**Finding the biaxial strain in the (0001) plane that gives CoTe (NiAs type) a chosen density of states at the Fermi level**

At which biaxial strain in the (0001) plane does the density of states at the Fermi level of CoTe (NiAs type) reach 0.828 states/eV per atom, within 0.005 states/eV per atom? Calculations with PBE+SOC in GPAW answer this. The crystal structures were relaxed beforehand with PBE, a different method from the one used for these values. Calculations are available only at the following settings: -1.5, -0.75, 0, +0.75 and +1.5 %.

The search begins at -0.75 %, where the result is 0.818 states/eV per atom. The result is too low, but one run says nothing about the direction. A second run at +0.75 % gives 0.862 states/eV per atom. The results at -0.75 % and +0.75 % enclose the target. We therefore run at 0 %, in between, and get 0.842 states/eV per atom. Since -0.75 % and 0 % are adjacent settings and their results bracket 0.828 states/eV per atom without either being close enough, no setting satisfies the target. The best we can do is -0.75 %, which gives 0.818 states/eV per atom. A straight line through the two results crosses the target near -0.44 %.